Which of the 11 crystals of four elements has a formation energy of -0.901 eV/atom? A result within 0.030 eV/atom is accepted, and the formation energy is obtained for each candidate separately from PBE+D3(BJ) calculations in GPAW. Earlier calculations provide the volume per atom for every candidate, as given in the following table.

```
candidate     structure  volume per atom (Å³)
Zr2VSnSe8         P-3m1                  23.2
PdPtTe2S2            Pm                  19.9
HfTiN2Cl2        P2_1/m                  17.9
Zr2Hf2Te3Se5         Pm                  25.9
SiGeCO2          C222_1                  11.5
SiGe3C2O4            C2                  11.9
TaNbW2S8           Pmm2                  18.1
In8Te2Se3S3          Pm                  29.5
TaBi2SbCl2        P-6m2                  23.9
Ga2Te2ICl          P2/m                  31.2
HfSnTeSe3            Cm                  26.7
```

Earlier results for crystals of four elements show that those with a larger volume per atom mostly have a higher formation energy. This is used to guide the choice of the next candidate. The first candidate chosen is HfSnTeSe3. Its formation energy is calculated as -0.715 eV/atom. The value lies above the target. A candidate with a smaller volume per atom is therefore needed, and Zr2VSnSe8, with 23.2 Å³, is calculated, giving -0.896 eV/atom. Since the target of -0.901 eV/atom is met within the tolerance, this crystal is taken as the answer.